Question: which of 14 films with (10-10) faces has a maximum atomic spin moment of 0.9 μB, within 0.1 μB? The maximum atomic spin moment is calculated with LDA in SIESTA, one candidate at a time. The atomic positions and cells were relaxed with PBEsol before this step.

Earlier calculations give the density of states near the Fermi level of each candidate:

```
candidate          crystal structure                     film  DOS within 0.2 eV of the Fermi level (states/eV per atom)
Fe3Se2S(10-10)                     –   10 Å, S at the surface                                                        1.3
Fe3TeSe2(10-10)                    –  10 Å, Te at the surface                                                        1.2
MnPdTe2(10-10)                 P-3m1                   10.7 Å                                                        0.6
Ba2TiMnSe6(10-10)              P-3m1                   18.0 Å                                                        0.3
MnSb(10-10)                        –  10 Å, Sb at the surface                                                        0.8
FeNi(10-10)                     R-3m                    5.0 Å                                                        1.1
FeSe(10-10)                        –  10 Å, Se at the surface                                                        1.2
Mn3Sb2As(10-10)                    –  10 Å, As at the surface                                                        0.8
NbFe2(10-10)                P6_3/mmc                    4.1 Å                                                        1.5
Mn3Sb2P(10-10)                     –   10 Å, P at the surface                                                        0.8
Mn3BiSb2(10-10)                    –  10 Å, Bi at the surface                                                        0.8
CrTe(10-10)                NiAs type                   14.0 Å                                                        0.7
Cr3NiSb4(10-10)                P-3m1                   10.3 Å                                                        0.6
NiPd(10-10)                     R-3m                    4.6 Å                                                        1.8
```

Earlier data on films with (10-10) faces help here. Those with a higher density of states near the Fermi level tend to have a smaller maximum atomic spin moment. So the density of states near the Fermi level points to the next candidate. First candidate: Fe3TeSe2(10-10), giving 2.0 μB. The result is above the target. So the next pick is NiPd(10-10), with a higher density of states near the Fermi level of 1.8 states/eV per atom. It gives 0.9 μB. The result is within the tolerance. The search ends with this crystal.